**Searching crystals that contain silicon for a wanted minimum direct gap**

Which of 10 crystals that contain silicon has a minimum direct gap of 1.9 eV, within 0.2 eV? The minimum direct gap was calculated with PBE0 in VASP, one candidate at a time. The crystal structures were relaxed beforehand with PBE, a different method from the one used for the values here. We already know the mean atomic mass for all candidates, as shown below.

\begin{tabular}{lrr}
\hline
candidate & structure & mean atomic mass (u) \\
\hline
ZrSiO4 & Cmmm & 30.6 \\
Al2SiO5 & P-1 & 20.3 \\
SnSiO4 & F-43m & 35.1 \\
CdSi2GeO7 & C2 & 32.1 \\
Si3N4 & P6\_3/m & 20.0 \\
Si2SnO6 & C2 & 30.1 \\
Si3GeO8 & P-4 & 23.7 \\
HfSiO4 & P2\_1/c & 45.1 \\
Si2GeO6 & C2 & 25.0 \\
Si3Sn & P-4m2 & 50.7 \\
\hline
\end{tabular}

Earlier results for crystals that contain silicon show that those with a higher mean atomic mass mostly have a smaller minimum direct gap. This guides the choice of the next candidate. The search begins with Si3N4, which gives 6.7 eV. Above the target, so the search turns to a higher mean atomic mass. For HfSiO4, with a mean atomic mass of 45.1 u, the result is 5.5 eV. The result lies above the target. We therefore moved to a higher mean atomic mass and tried Si3Sn (50.7 u), which gives 1.8 eV. That matches the target of 1.9 eV, and the search ends with this crystal.